## Searching films that contain carbon for a chosen electron affinity

Among 12 films that contain carbon, one with an electron affinity of 1.9 eV within 0.1 eV is the goal. We compute the electron affinity candidate by candidate with LDA in CP2K.

For each candidate, earlier calculations already provide the band gap. The following table summarises these values.

| candidate | crystal structure | film | band gap (eV) |
|---|---|---|---|
| Si2Ge2SnC(100) | Imm2 | 3.8 Å | 0.88 |
| GeSn2C(11-20) | R3m | 5.9 Å | 0.20 |
| RbAsC2N2(100) | – | 9 Å, As at the surface | 2.44 |
| Mg2C(111) | antifluorite | 12.5 Å | 0.97 |
| Si3Ge2C(11-20) | P3m1 | 3.6 Å | 0.60 |
| Al2CS(11-20) | R3m | 6.9 Å | 1.06 |
| SiGePbC(11-20) | P3m1 | 3.8 Å | 0.76 |
| CdCN2(10-10) | R-3m | 6.1 Å | 0.55 |
| SiC(10-10) | P6_3mc | 5.3 Å, H-capped | 3.20 |
| RbC2N3(100) | – | 9 Å, N at the surface | 4.34 |
| RbPC2N2(100) | – | 9 Å, P at the surface | 2.88 |
| Si5SnC6(10-10) | P31m | 14.3 Å | 1.74 |

Among films that contain carbon, a larger band gap mostly goes with a smaller electron affinity, as earlier results show. The search uses this to pick candidates.

We begin with SiGePbC(11-20) and obtain 4.1 eV. To bring the result down, the next candidate is SiC(10-10), whose band gap of 3.20 eV is larger. It gives 1.9 eV. This crystal is the one the search looks for, so the search ends.